## CaSnB2O6 (R-3): band gap against pressure

The pressure is sought at which CaSnB2O6 (R-3) has a band gap of 4.21 eV, with a tolerance of 0.03 eV. Calculations with PBEsol in ABINIT 10.8.3 decide the question. Runs can be performed at 0, 3, 6 and 12 GPa, and at no other setting.

Run 1: at 12 GPa, result 4.50 eV. With 6 GPa, the next run gives 4.22 eV. This setting was chosen because the first run, made at the outermost available setting, gave a value above the target, which leaves settings on one side only. The tolerance is met, and no further runs are needed. The search took two runs.